Which of 9 crystals of space group Imma reaches an effective electron mass of 0.41 mₑ? A deviation of up to 0.02 mₑ is accepted. The candidates are calculated one after the other, using PBEsol in CP2K 2026.2. Structures were not relaxed in this step. They had been relaxed beforehand with r2SCAN.

The following table gives the band gap of the candidates. These values come from earlier calculations.

\begin{tabular}{lr}
\hline
candidate & band gap (eV) \\
\hline
ScAlO3 & 3.4 \\
BaHfSn2O7 & 2.3 \\
LiWBiO6 & 1.4 \\
YAlO3 & 4.3 \\
Si2SnN4 & 1.8 \\
BaHfTi2O7 & 2.5 \\
BaTi2SnO7 & 1.1 \\
LiWSbO6 & 2.8 \\
BaZrTi2O7 & 2.4 \\
\hline
\end{tabular}

Among crystals of space group Imma, a larger band gap mostly goes with a larger effective electron mass. Earlier results show this. The search uses it as a guide.

The first candidate is YAlO3. Its effective electron mass comes out as 0.74 mₑ. Since the value is too high, ScAlO3 follows. Its band gap of 3.4 eV is smaller. The calculation gives 1.53 mₑ. The step to ScAlO3 went the wrong way. The band gap is therefore not the only factor. Since the value is too high, BaTi2SnO7 follows. Its band gap of 1.1 eV is smaller. The calculation gives 0.41 mₑ. Its value meets the target of 0.41 mₑ within the tolerance. The search stops with this crystal.